Search over pressure for the lattice parameter c of SnPBr (P3m1)

This search looks for the pressure that gives SnPBr (P3m1) a lattice parameter c of 6.045 Å, with a tolerance of 0.010 Å. All runs use r2SCAN+rVV10 in the unnamed plane-wave code. The available settings are limited to 0, 0.5, 1 and 2 GPa.

The first run, at 0 GPa, gives 6.199 Å. It is known that pressure usually shortens the lattice parameters. The value so far being too high, 1 GPa was chosen next and gave 6.039 Å.

The target of 6.045 Å is met within the tolerance, and the search is complete. Interpolation between the results gives about 0.962 GPa for exactly 6.045 Å.